## Worked example: the biaxial strain in the (0001) plane at which FePO3 (R3m) reaches a given volume per atom

Worked exercise: using PBEsol in VASP, determine the biaxial strain in the (0001) plane for which the volume per atom of FePO3 (R3m) equals 12.426 Å³ to within 0.008 Å³. We are restricted to the settings -1.5, -1, -0.5 and 0 %, since runs are possible at these and at no others.

At −0.5 % the calculation gives 12.479 Å³.

It is known that stretching a crystal usually gives it more volume. With the present result too high, that points us towards −1 %, and the calculation there gives 12.423 Å³.

That result is close enough to the target of 12.426 Å³, and the search ends after two runs.

To hit 12.426 Å³ exactly, interpolation between the runs points to a setting of about −0.973 %.